**A search of crystals of space group C2/m for a given density**

The task is to find a crystal with a density of 8.010 g/cm³, within 0.200 g/cm³, among 13 crystals of space group C2/m. The density of each candidate is computed separately with PBEsol in Quantum ESPRESSO.

For all candidates, the mean atomic mass is available beforehand:

```
candidate  mean atomic mass (u)
Ti3NbO8                   30.37
V2MnO6                    28.09
Li2MgGeO4                 21.85
YIn2Cu3O6                 50.43
Mg3Sb2                    63.29
WMoSi4                    65.36
Bi4AsIO4                 110.17
BaSb2                    126.95
TiMo3C4                   47.97
Cr2Mo2C3                  47.42
W2Mo3                    131.11
HfTi                     113.18
Mn3Zn2O8                  32.58
```

In earlier results for crystals of space group C2/m, crystals with a higher mean atomic mass mostly have a higher density. This rule, which applies to crystals of space group C2/m, directs the search. The first run concerns Bi4AsIO4 and gives 9.348 g/cm³. The result exceeds the target. We therefore choose Mg3Sb2, whose mean atomic mass is lower (63.29 u), and obtain 4.082 g/cm³. The result falls short of the target. We therefore choose WMoSi4, whose mean atomic mass is higher (65.36 u), and obtain 8.160 g/cm³. This is the required crystal. The search took three runs.